## Screening crystals that contain arsenic for a chosen minimum optical phonon frequency

This search covers 16 crystals that contain arsenic. The target is a minimum optical phonon frequency of 202.18 cm⁻¹, within 7.00 cm⁻¹, and each candidate gets its own PET-OMAD-S+D3(BJ) run in UPET 0.3.1.

Here is the bulk modulus of each candidate, taken from earlier calculations.

```
candidate,structure,bulk modulus (GPa)
Al7Sb2As5,R3m,66
Ir2SbAsS2,P2_1,170
In5As2P3,Imm2,65
Ga6As5P,P3m1,72
Al2InSb2As,I-4m2,57
Al2InSbAs2,I-4m2,61
In6SbAs4P,Pm,57
Ga5As2P3,Imm2,78
AlGa3SbAs3,Amm2,65
Al2In5As6N,Imm2,70
TiRhAs,half-Heusler,167
ZrRhAs,half-Heusler,181
Ga5As4P,R3m,73
Ga5SbAs4,Cm,65
Al2GaSbAs2,I-4m2,64
HfRhAs,half-Heusler,176
```

For crystals that contain arsenic, those with a higher bulk modulus mostly have a higher minimum optical phonon frequency. We use this to choose the next candidate.

The first candidate is HfRhAs. Its minimum optical phonon frequency comes out as 182.32 cm⁻¹. The value is below the target. We move to a higher bulk modulus and try ZrRhAs (181 GPa), which gives 198.12 cm⁻¹. That matches 202.18 cm⁻¹. The search ends after two runs.